Which of these 8 crystals that contain gallium has an effective hole mass of 0.6 mₑ, within 0.1 mₑ? We find out by calculating one candidate after another with PBE in Quantum ESPRESSO. Before these calculations, the structures had been relaxed with LDA. From earlier calculations, the minimum direct gap of each candidate is already known:

```
candidate,structure,minimum direct gap (eV)
GaIn2BiO6,R3,2.5
AlGaIn2O6,R3,2.6
Ga5As3P2,I-4m2,1.2
Al5GaN6,P31m,3.9
Ga2AsP,P3m1,1.2
LuGaIn2O6,R3,2.6
GaN,wurtzite,2.1
YScGaN3,P3m1,1.8
```

The choice is guided by earlier results for crystals that contain gallium, in which a larger minimum direct gap mostly meant a larger effective hole mass.

Ga2AsP first. Its effective hole mass is 0.2 mₑ. The value falls short. A larger minimum direct gap should help, so YScGaN3, at 1.8 eV. It gives 0.7 mₑ. This is the crystal that was sought, with a value matching 0.6 mₑ.